# Determination of the biaxial strain in the (001) plane at which Ge2N2O (Cmc2_1) attains a specified volume per atom

This entry determines, by calculations with PET-MAD-S 1.6 in UPET, the biaxial strain in the (001) plane that brings the volume per atom of Ge2N2O (Cmc2_1) to 13.793 Å³ within 0.030 Å³. Runs can be performed only at -0.5, 0, +0.5 and +1 %.

At +1 %, the starting point, the result is 13.996 Å³. The search has so far produced a value that is too high. Because stretching a crystal usually gives it more volume, it proceeds to 0 %, where the result is 13.741 Å³. The results at 0 % and +1 % lie on either side of the target. A run at the intermediate setting +0.5 % gives 13.870 Å³. Settings 0 % and +0.5 %, which are neighbours, give results either side of 13.793 Å³, and neither lies within the tolerance, so no setting is found. The closest result is that of 0 %, namely 13.741 Å³. A straight-line estimate puts the target at about +0.20 %.